This search covers 8 films with (111) faces. We seek an ionisation energy of 7.54 eV within 0.10 eV. Each candidate is calculated in turn with HSE06@PBE in GPAW 26.7.0. We used structures relaxed with LDA.

The band gap of the candidates, from earlier calculations, is listed below.

```
candidate      crystal structure                    film  band gap (eV)
Ag6SO2(111)                    –   8 Å, S at the surface            2.1
Cs2TeCl6(111)              Fm-3m                   5.8 Å            3.4
CaF2(111)               fluorite                   9.2 Å            8.9
Ag6SeO2(111)                   –  8 Å, Se at the surface            2.0
K2S(111)            antifluorite                  16.6 Å            3.1
Cs2GeCl6(111)              Fm-3m                  11.4 Å            3.6
K2Se(111)           antifluorite                   4.3 Å            2.7
Ag2O(111)                  Pn-3m                  10.7 Å            1.4
```

This trend holds for films with (111) faces in earlier results: a larger band gap mostly means a higher ionisation energy. It guides the next choice.

For K2S(111), the first candidate, the ionisation energy is 3.99 eV. Since this is too low, a crystal with a larger band gap is taken next: CaF2(111), with a band gap of 8.9 eV, which gives 9.85 eV. Since the value is too high, we try Cs2GeCl6(111). Its band gap of 3.6 eV is smaller. The result is 7.51 eV. The tolerance is met. The search is complete after three runs.